What strain along [100] under uniaxial stress puts the maximum zone-centre phonon frequency without LO shift of Sc3InN4 (P4/mmm) at 619.83 cm⁻¹? Within 0.90 cm⁻¹ is good enough. We try settings one by one with PET-MAD-S 1.6 in UPET. Runs are possible at -2, -1, 0, +1 and +2 %. That's the full list.

We start at 0 %. That gives 624.87 cm⁻¹. That's too high. One run doesn't tell us which way to go. So we try -1 % next. It gives 620.26 cm⁻¹. That is inside the tolerance. We end the search after two runs.